Which of 8 crystals of space group Cm has an estimated Vickers hardness of 6.62 GPa, within 0.20 GPa? The estimated Vickers hardness is calculated with PBEsol in VASP, one candidate at a time.

Earlier calculations give the following formation energy for each of the candidates.

```
candidate    formation energy (eV/atom)
GaIn2SbAs2                      −0.1578
Ga5Sb4As                        −0.1463
Al2Ga3Sb4As                     −0.1526
AlGaB2N4                        −0.8836
AlGaInAs3                       −0.3053
Si9Ge2Sn                         0.0497
AlGaInSb3                       −0.0944
Al2Ga3AsP4                      −0.4492
```

Since earlier results for crystals of space group Cm show that those with a higher formation energy mostly have a lower estimated Vickers hardness, the formation energy of each candidate offered a guide to where its estimated Vickers hardness would lie.

For the first candidate, GaIn2SbAs2, the calculated estimated Vickers hardness is 4.15 GPa. The result lies below the target. The next candidate therefore has a lower formation energy: AlGaInAs3, at −0.3053 eV/atom, which gives 5.36 GPa. A straight line through the last two results puts the target at a formation energy of about −0.4589 eV/atom. Of the candidates left, Al2Ga3AsP4 comes nearest (−0.4492 eV/atom), and it gives 7.25 GPa. For reference, the formation energy sought lies in the interval from −0.4492 eV/atom to −0.3053 eV/atom, as follows from the results so far and the rule used to choose candidates. The untried candidates all lie outside this interval. The search therefore closes without a match, and the closest computed value is 7.25 GPa, for Al2Ga3AsP4.